Task: find the share of N replaced by O that brings the lattice parameter a of Y2Sc3N5 (R-3m) to 3.3146 Å (tolerance 0.0007 Å). Method: MACE-MPA-0, program: MACE 0.3.16. The set of settings for which results can be obtained is limited to 0, 2.86, 5 and 20 %.

Starting at 2.86 % gives 3.3114 Å. This is too low. One run does not show which way to go, so a second run is made at 0 %. It gives 3.3142 Å. The tolerance is met, so no further run is needed.